Screening crystals of three elements by Fermi velocity

Which of 15 crystals of three elements has a Fermi velocity of 2.48 ×10⁵ m/s, within 0.20 ×10⁵ m/s? We calculate the Fermi velocity for one candidate at a time, using PBE in GPAW. The crystal structures were relaxed with PBEsol before these calculations.

The following table lists the mean atomic mass of the candidates, which is already known.

\begin{tabular}{lrr}
\hline
candidate & structure & mean atomic mass (u) \\
\hline
VFeN2 & P-4m2 & 33.7 \\
V2ZnAl & P4/mmm & 48.6 \\
InBSb2 & P3m1 & 92.3 \\
NbWC & P3m1 & 96.3 \\
ScTlTe2 & P4/mmm & 126.1 \\
NbGe2B & R3m & 62.2 \\
MgIn2As & Cm & 82.2 \\
Ti2SiC & R-3m & 34.0 \\
TiMoN2 & P-6m2 & 43.0 \\
MnZn2Au & P4/mmm & 95.7 \\
TiTaAl2 & Pmmm & 70.7 \\
CrPtTe2 & P-3m1 & 125.6 \\
HfCoSi2 & Pmmm & 73.4 \\
FeNiRu2 & C2/m & 79.2 \\
ZnRuP2 & R3m & 57.1 \\
\hline
\end{tabular}

For crystals of three elements, earlier results show that the mean atomic mass and the Fermi velocity mostly rise together. So a higher mean atomic mass points to a higher Fermi velocity. I chose candidates with this in mind.

Our first candidate is MgIn2As, with a calculated Fermi velocity of 7.45 ×10⁵ m/s.

This is too high. So we pick a crystal with a lower mean atomic mass: Ti2SiC, with 34.0 u. It gives 4.09 ×10⁵ m/s.

The result is above the target. The next candidate should have a lower mean atomic mass. We choose VFeN2, at 33.7 u. It gives 2.25 ×10⁵ m/s.

The closest result was VFeN2's, at 2.25 ×10⁵ m/s. It is still outside the range where the wanted crystal should be. That range is 33.7 u to 34.0 u for the mean atomic mass, based on the results so far and the search rule. No untried candidate falls inside it, so the search ends here.